### Strain normal to the plane of Si7Sn (P-43m) as a function of biaxial strain in the (001) plane

We want to know the biaxial strain in the (001) plane at which Si7Sn (P-43m) has a strain normal to the plane of 0.60 %, to within 0.08 %. The runs below were done with PBE in VASP 6.6.1. Calculations are available only at the following settings: -1, -0.5, +0.5 and +1 %.

The search begins with a run at −1 %. The result is 0.76 %.

The value so far is too high. Since a crystal that is stretched in a plane usually gets thinner across it, the next run moves to −0.5 %, which gives 0.38 %. No setting reaches the target. The neighbouring settings −1 % and −0.5 % give results on either side of 0.60 %, but neither is within the tolerance. The closer one is −1 %, with 0.76 %. A straight line between the two results reaches 0.60 % at about −0.79 %.